### Searching among crystals with the rutile structure for a target density

Which of these 10 crystals with the rutile structure has a density of 10.77 g/cm³, within 0.20 g/cm³? We calculate the density with PBE in the unnamed plane-wave code, one candidate at a time.

The table below lists the mean atomic mass of each candidate, which is already known.

```json
[
  {"candidate": "SnO2", "mean atomic mass (u)": 50},
  {"candidate": "PbO2", "mean atomic mass (u)": 80},
  {"candidate": "SbI2", "mean atomic mass (u)": 125},
  {"candidate": "Be2Te", "mean atomic mass (u)": 49},
  {"candidate": "SnS2", "mean atomic mass (u)": 61},
  {"candidate": "MgH2", "mean atomic mass (u)": 9},
  {"candidate": "GeO2", "mean atomic mass (u)": 35},
  {"candidate": "PN2", "mean atomic mass (u)": 20},
  {"candidate": "RuPb2", "mean atomic mass (u)": 172},
  {"candidate": "SiO2", "mean atomic mass (u)": 20}
]
```

For crystals with the rutile structure, earlier results give a useful rule: the mean atomic mass and the density mostly rise together, so a higher mean atomic mass points to a higher density. We let this guide the search. The search starts at SbI2, and the density we obtain is 4.85 g/cm³. Since we are below the target, we move to a higher mean atomic mass. The candidate is RuPb2 (172 u), and it gives 10.65 g/cm³. This result agrees with 10.77 g/cm³ within the tolerance, and the search ends with this crystal after two runs.